Band gap of CdSe (zinc blende) as a function of thickness of a film with (110) faces

The target is a band gap of 1.462 eV for CdSe (zinc blende), within 0.020 eV. I varied the thickness of a film with (110) faces and calculated each setting with PBEsol in VASP 6.6.1. The runs are limited to 6.5, 8.6, 10.8 and 12.9 Å.

The first run, at 10.8 Å, gives 1.220 eV. That is too low. One run doesn't show which way to go, so I made a second one at 12.9 Å. It gives 1.126 eV. That step went the wrong way. So I tried 8.6 Å, on the other side. It gives 1.365 eV. The change went the right way but fell short. Going on to 6.5 Å gives 1.475 eV. That result meets the target within the tolerance. No further runs are needed.

Below are all the runs I just described, in the order they were made.

| thickness (Å) | band gap (eV) |
|---|---|
| 10.8 | 1.220 |
| 12.9 | 1.126 |
| 8.6 | 1.365 |
| 6.5 | 1.475 |